Crystals of three elements: selection by maximum zone-centre phonon frequency without LO shift

Among 12 crystals of three elements, a crystal is sought whose maximum zone-centre phonon frequency without LO shift equals 553.00 cm⁻¹, within 20.00 cm⁻¹. Each candidate is calculated in turn with MACE-MPA-0 in MACE. Values of the mean nearest-neighbour distance, taken from earlier calculations, are shown for every candidate in the table.

| candidate | mean nearest-neighbour distance (Å) |
|---|---|
| GeSnS4 (Cmmm) | 2.45 |
| Mn2HgS3 (P3m1) | 2.47 |
| Ti4TaC5 (I4/mmm) | 2.16 |
| FePdIr6 (P4/mmm) | 2.70 |
| LaMg2Mn (P4/mmm) | 2.98 |
| HfTaC2 (P4/nmm) | 2.24 |
| Ni6Sn2C (P-62m) | 2.27 |
| MgCoO2 (Pmn2_1) | 1.97 |
| AlCuO2 (P6_3/mmc) | 1.89 |
| NbCoPb (half-Heusler) | 2.64 |
| GaPO4 (I-4) | 1.60 |
| HfNbO4 (I4_1/a) | 2.02 |

Among crystals of three elements, a larger mean nearest-neighbour distance has mostly gone with a lower maximum zone-centre phonon frequency without LO shift in earlier results. The choice of candidate follows this.

The first candidate is FePdIr6, with a calculated maximum zone-centre phonon frequency without LO shift of 198.04 cm⁻¹. The value is below the target. Moving to a smaller mean nearest-neighbour distance, the search turns to Ti4TaC5 (2.16 Å), which gives 641.96 cm⁻¹. A straight line through the last two results places the target at a mean nearest-neighbour distance of about 2.27 Å. Of the remaining candidates, Ni6Sn2C comes closest (2.27 Å), and it gives 423.52 cm⁻¹. According to a linear estimate from the last two results, the target corresponds to a mean nearest-neighbour distance of about 2.20 Å. The nearest remaining candidate is HfTaC2, at 2.24 Å, which yields 635.45 cm⁻¹. The search ended without a match. Based on the results gathered and the rule that guided the search, the wanted crystal was expected to have a mean nearest-neighbour distance between 2.24 Å and 2.27 Å, yet none of the untried candidates fell within that range. The closest result was that of HfTaC2, at 635.45 cm⁻¹.